At which strain along [0001] under uniaxial stress does the minimum direct gap of Ga3InO6 (R3) come to 2.207 eV, within 0.008 eV? This is answered by PBEsol calculations carried out in Quantum ESPRESSO. Results can be obtained at -1.5, -0.75, 0, +0.75 and +1.5 % and at no intermediate or additional settings.

The calculation at +0.75 % yields 2.258 eV.

Since the result is too high and one run does not show the direction, 0 % is tried next. The result is 2.300 eV.

Linear estimation from the last two runs gives about +1.66 %. The run is made at +1.5 %, the closest available, with the result 2.211 eV.

With this, 2.207 eV is matched within the tolerance after three runs, and the search is closed.